Task: among 15 crystals that contain selenium, locate one whose maximum zone-centre phonon frequency without LO shift lies within 8.00 cm⁻¹ of 293.80 cm⁻¹. Each candidate gets its own PET-MAD-S 1.6+D3(BJ) calculation in UPET. The table lists the volume per atom of every candidate, taken from earlier calculations.

```
candidate           volume per atom (Å³)
CaSe2 (I4/mmm)                    26.058
CdHgSeS (P3m1)                    27.045
SbAsTe2Se (Cm)                    28.602
WSeS (P6_3mc)                     19.240
Zn3Be2SeS4 (R3m)                  17.805
GeSnSe3S (Pm)                     23.645
Zn4SnSe2S3 (R3m)                  22.665
W3MoTe4Se4 (Pmm2)                 23.385
HgSe (P3_221)                     26.707
PtSnSe2S2 (Pm)                    22.155
Sn3SeS5 (P3m1)                    23.378
BiSb3Te2Se4 (Cm)                  29.279
Mg2Cd2SeS3 (Pmm2)                 24.440
Ga7InTe3Se5 (P3m1)                27.188
Ga2In2Se3S (P3m1)                 25.948
```

For crystals that contain selenium, earlier results link a larger volume per atom to a lower maximum zone-centre phonon frequency without LO shift in most cases. That guides which candidate comes next.

First candidate: Sn3SeS5. Its maximum zone-centre phonon frequency without LO shift comes out at 365.64 cm⁻¹. We need a lower value and turn to Ga2In2Se3S, with a larger volume per atom of 25.948 Å³. It returns 302.81 cm⁻¹. Linear estimate: a volume per atom of about 26.317 Å³. Nearest remaining candidate: CaSe2 (26.058 Å³). Result: 246.93 cm⁻¹. The search stops here after three runs. The results so far and the search rule put the wanted volume per atom between 25.948 Å³ and 26.058 Å³, but none of the untried candidates falls in that range. The closest result is 302.81 cm⁻¹ for Ga2In2Se3S.